This entry seeks, among 9 crystals of space group C2/m, one with a shear modulus of 155.2 GPa, within 6.0 GPa. The shear modulus is calculated for one candidate at a time with PET-OMAD-S in UPET 0.3.1. Known values of the formation energy from earlier calculations are collected for all candidates here.

\begin{tabular}{lr}
\hline
candidate & formation energy (eV/atom) \\
\hline
CaAsP2 & -0.62 \\
ZrTiW2C4 & -0.50 \\
CuAu3Sn4 & -0.17 \\
HfTaC2 & -0.90 \\
HfTi2MoC4 & -0.74 \\
Sc5InN6 & -1.70 \\
Zr2HfTi3N6 & -1.91 \\
Cd4TeSe2S & -0.42 \\
Ca6AlAu & -0.19 \\
\hline
\end{tabular}

In earlier results for crystals of space group C2/m, crystals whose formation energy is higher mostly had a lower shear modulus. The search follows this rule within the family.

For Ca6AlAu, the first candidate, the calculation gives 12.6 GPa.

With the result too low, Sc5InN6 is chosen for its lower formation energy of −1.70 eV/atom. It returns 135.6 GPa.

The value is below the target. A candidate with a lower formation energy, Zr2HfTi3N6 at −1.91 eV/atom, gives 149.7 GPa.

With 149.7 GPa, Zr2HfTi3N6 meets the target of 155.2 GPa. The search took three runs.